I searched for the strain along [001] under uniaxial stress that gives Ti2SiGe (Pmmm) a mean nearest-neighbour distance of 2.620 Å, accepting a deviation of 0.001 Å. All runs used MACE-MPA-0 with MACE 0.3.16. Runs are possible at -3, -2, -1 and 0 % and at no other settings.

At 0 %, the calculation gives 2.608 Å. With the first run at the end of the available range giving a value that is too low, all remaining settings lie on one side of it. Of these, -1 % is tried next and gives 2.613 Å. Drawing a straight line through the two most recent points puts the target near -2.4 %, so the next run is at -2 %, the closest setting available, and it yields 2.620 Å. That is close enough to the target of 2.620 Å, and the search concludes after three runs.